## Matching a target ionisation energy within a set of films that contain scandium

The aim of this numerical experiment is to find, among 11 films that contain scandium, one whose ionisation energy is 6.81 eV within 0.10 eV. The ionisation energy is calculated with r2SCAN in the unnamed code, one candidate at a time. The structures used here were not relaxed in the present calculations but had previously been relaxed with PBEsol. The following table lists the band gap of each candidate, as known from earlier calculations.

| candidate | crystal structure | film | band gap (eV) |
|---|---|---|---|
| YScInN3(11-20) | P3m1 | 5.0 Å | 0.735 |
| ScZn2Te3H(11-20) | P-6m2 | 5.8 Å | 0.898 |
| Sc3InN4(11-20) | R-3m | 6.4 Å | 1.233 |
| Sc2GaInN4(010) | P2_1/m | 7.9 Å | 0.964 |
| ScAl2InN4(11-20) | P3m1 | 6.6 Å | 1.865 |
| ScZnAlO4(11-20) | R3m | 8.0 Å | 3.663 |
| ScGe2SbTe5(010) | Cm | 8.9 Å | 0.317 |
| ScP(11-20) | P6_3/mmc | 3.7 Å | 1.233 |
| ScZnInO4(11-20) | R3m | 8.5 Å | 2.394 |
| ScGaO3(11-20) | R3c | 10.3 Å | 3.796 |
| ScNiSb(110) | half-Heusler | 14.9 Å | 0.149 |

In earlier results for films that contain scandium, those with a larger band gap have mostly shown a higher ionisation energy too, and the selection of candidates relies on this. For ScAl2InN4(11-20), with which the search opens, the result is 4.98 eV. The result is below the target, so we continue with ScGaO3(11-20), a candidate with a larger band gap (3.796 eV), and obtain 7.24 eV. From the last two results on a straight line, the target lies at about 3.429 eV in band gap. The run on ScZnAlO4(11-20) (3.663 eV) gives 6.10 eV. With the target set at 6.81 eV, the computed values and the rule behind the search indicate that the crystal sought should have a band gap somewhere between 3.663 eV and 3.796 eV. None of the untried candidates lies in that range, so the search ends after three runs. The result that came nearest was 7.24 eV, obtained for ScGaO3(11-20).